## Target mean nearest-neighbour distance of FeCo9 (Amm2): search over the strain along [010] under uniaxial stress

The mean nearest-neighbour distance of FeCo9 (Amm2) is to be brought to 2.4706 Å, within 0.0030 Å, by choosing the strain along [010] under uniaxial stress. Calculations use PBE in the unnamed plane-wave code. Only the settings -3, -2, -1 and 0 % are available for calculation.

The search starts at 0 %, which gives 2.4819 Å.

The search has so far given a value that is too high. We used the fact that stretching a crystal usually moves its atoms apart to choose the next setting. That setting is -1 %. The result is 2.4717 Å. This is within the tolerance. The search is complete.